To find out at which strain along [010] under uniaxial stress the volume per atom of Zr3GeO8 (Pmmm) equals 12.10 Å³ to within 0.01 Å³, a series of rigid-ion Morse calculations was run in LAMMPS. Only the settings 0, +1, +2 and +3 % were available for the runs.

At 0 %, the first calculation gives 12.03 Å³. It is known that stretching a crystal usually gives it more volume. As the current value was too low, this pointed towards +1 %, and that run returned 12.10 Å³. That is within the tolerance, so this run concluded the search.